Finding the strain along [001] under uniaxial stress that gives HfN (rock salt) a wanted Drude plasma energy

For HfN (rock salt), the Drude plasma energy is to be brought to 9.239 eV, within 0.006 eV, by choosing the strain along [001] under uniaxial stress. Calculations with r2SCAN in the unnamed code at different settings settle the question. Here the available settings are 0, +1, +2 and +3 %, and results exist for no others.

The search opens with a run at 0 %, which gives 9.306 eV.

We started at one end of the available settings, and the value there is too high. Only the settings on the opposite side can help, so the next run uses +2 % and yields 9.238 eV.

Since this lies within the tolerance of the target value, we stop here, having made two runs in total.